The aim is to identify, among 13 crystals of space group P4/nmm that contain fluorine, one with a band gap of 1.47 eV within 0.06 eV. The candidates are calculated one after the other with PBEsol in SIESTA 5.4.2. The formation energy of each candidate is known from earlier calculations and is listed in the table below.

```json
[
  {"candidate": "In2AsF", "formation energy (eV/atom)": -0.8500},
  {"candidate": "BaAlGeF", "formation energy (eV/atom)": -1.8341},
  {"candidate": "CaAgTeF", "formation energy (eV/atom)": -1.9409},
  {"candidate": "In2SbF", "formation energy (eV/atom)": -0.8234},
  {"candidate": "BaAgTeF", "formation energy (eV/atom)": -2.0696},
  {"candidate": "BaCdSbF", "formation energy (eV/atom)": -1.9181},
  {"candidate": "SrAgTeF", "formation energy (eV/atom)": -2.0287},
  {"candidate": "BaCdPF", "formation energy (eV/atom)": -1.9689},
  {"candidate": "In2BiF", "formation energy (eV/atom)": -0.8246},
  {"candidate": "BaScGeF", "formation energy (eV/atom)": -1.9551},
  {"candidate": "In2PF", "formation energy (eV/atom)": -0.8104},
  {"candidate": "BaGaGeF", "formation energy (eV/atom)": -1.8016},
  {"candidate": "BaCdAsF", "formation energy (eV/atom)": -2.0008}
]
```

Earlier results for crystals of space group P4/nmm that contain fluorine show that those with a higher formation energy mostly have a smaller band gap. This is used to guide the choice of candidates.

The first candidate is BaCdPF, for which a band gap of 1.11 eV is obtained.

To raise the result, a crystal with a lower formation energy is required, and SrAgTeF, with -2.0287 eV/atom, is selected. It gives 1.46 eV.

The target of 1.47 eV is met within the tolerance, and the search among the crystals ends here.